Finding a wanted minimum direct gap among crystals of three elements

Among 9 crystals of three elements, I searched for one with a minimum direct gap of 1.4 eV, within 0.2 eV. The calculations used HSE06 in VASP, one candidate per run. The geometries come from an earlier relaxation with PBE. That is not the method behind the values here.

This table lists the known mean atomic mass of every candidate.

| candidate | structure | mean atomic mass (u) |
|---|---|---|
| ZrTi3O8 | P1 | 30 |
| AgBiSe2 | R-3m | 119 |
| Cd2SeS | P-4m2 | 84 |
| SiCO4 | P-6m2 | 17 |
| NaTaO3 | cubic perovskite | 50 |
| RbKCl2 | P4/mmm | 49 |
| ZnCdO2 | Pmc2_1 | 52 |
| TiWO5 | Cc | 45 |
| K2PtH6 | Fm-3m | 31 |

The choice was guided by earlier results for crystals of three elements. In those, a higher mean atomic mass mostly came with a smaller minimum direct gap. The search began with TiWO5. That gives 3.3 eV. Too high, so I picked Cd2SeS, whose mean atomic mass is higher at 84 u. Its result is 1.7 eV. The result is above the target. I moved to a crystal with a higher mean atomic mass, AgBiSe2 with 119 u. It comes out at 1.4 eV. That settles it, after three runs in total.